The question here is at which biaxial strain in the (0001) plane the density of TaNbN2 (P-6) reaches 11.230 g/cm³, within 0.010 g/cm³. We answer it with PBEsol calculations in VASP 6.6.1. The available settings are -1.5, -1, -0.5 and 0 %, and no others can be run.

Starting at -1 %, we get 11.312 g/cm³.

We know that stretching a crystal usually lowers its density. With the current value too high, that points toward 0 %, which comes out at 11.147 g/cm³.

Drawing a straight line through the last two results puts the target near -0.50 %. We run the closest setting, -0.5 %, and get 11.231 g/cm³.

The target of 11.230 g/cm³ is met within the tolerance, and the search ends here.